For LiCoO2 (R-3m), we look for the strain along [0001] under uniaxial stress that gives a volume per atom of 8.259 Å³ within 0.004 Å³. The volume per atom is calculated with PBE, using VASP 6.6.1. For this question, the set of allowed settings is fixed: 0, +0.5, +1 and +1.5 %.

Starting at 0 %, the calculation gives 8.199 Å³.

At this point the result is too low. It is known that stretching a crystal usually gives it more volume. Applying this, the next setting is +1 %, and the run gives 8.257 Å³.

No further runs are needed, because this value is within the tolerance. In total, the search took two runs.